## Setting the minimum direct gap of W3MoSe8 (P-6m2) by strain along [11-20] under uniaxial stress

The aim is to find the strain along [11-20] under uniaxial stress at which W3MoSe8 (P-6m2) has a minimum direct gap of 1.324 eV to within 0.008 eV, using r2SCAN+rVV10 in VASP 6.6.1. Relaxation of the structures had been done with rev-vdW-DF2 ahead of these runs. We can carry out calculations at 0, +1, +2 and +3 %, and at no other settings.

A first calculation at 0 % yields 1.345 eV.
Starting from an extreme setting gave a value above the target. That leaves only the settings on one side, and +1 % comes next, at 1.306 eV.
The search ends without a match. The results for 0 % and +1 %, which are neighbours, bracket 1.324 eV, yet both fall outside the tolerance. +1 % comes closest with 1.306 eV. Linear interpolation puts the target at about +0.5 %.